**The pressure required for a prescribed Fermi velocity in TiAl (P4/mmm)**

This search targets a Fermi velocity of 3.774 ×10⁵ m/s (within 0.005 ×10⁵ m/s) for TiAl (P4/mmm) by varying the pressure. All runs use LDA in Quantum ESPRESSO 7.5. I could only run calculations at 0, 2, 4, 6 and 8 GPa, so the answer is restricted to these settings.

I begin at 0 GPa, where I find 3.695 ×10⁵ m/s. My first result, obtained at one limit of the settings, was below the target. With only one direction left to explore, I ran 4 GPa next and obtained 3.748 ×10⁵ m/s. Following a straight line through the last two runs, the target should lie near 6.0 GPa. The nearest available setting, 6 GPa, gives 3.773 ×10⁵ m/s. The result agrees with 3.774 ×10⁵ m/s within the tolerance, which concluded the search. In total I made three runs.